### Finding the pressure that gives HfN (NiAs type) a chosen volume per atom

In this example we want to find the pressure at which the volume per atom of HfN (NiAs type) comes to 10.80 Å³, within 0.03 Å³. We answer this with calculations using PBEsol in VASP. Only 0, 5, 10 and 15 GPa are available as settings for the runs, and any answer must be chosen from among them.

To get started, we calculate at 10 GPa and obtain 10.97 Å³.

Because the current value is too high, we need to push it the other way. Here a basic physical fact helps: pressure lowers the volume per atom. Following it, we choose 15 GPa and obtain 10.81 Å³. That result is close enough to the target, 10.80 Å³, and the search ends after two runs.